Locating the biaxial strain in the (001) plane at which HfV2H4 (I4_1/a) attains a given density

Calculations with PBE in VASP 6.6.1 are used to locate the biaxial strain in the (001) plane at which the density of HfV2H4 (I4_1/a) reaches 8.295 g/cm³ to within 0.005 g/cm³. Runs are limited to -1.5, -1, -0.5 and 0 %, and no intermediate settings are available.

A first calculation is made at 0 % and gives 8.223 g/cm³. Physically, stretching a crystal usually lowers its density. As the value so far is too low, the next run was made with −0.5 %, which yields 8.259 g/cm³. Drawing a straight line through the two most recent points gives about −1.00 % for the target. The closest setting we can use is −1 %, and it yields 8.293 g/cm³. With this, the target of 8.295 g/cm³ is met within the tolerance, and the search stops here.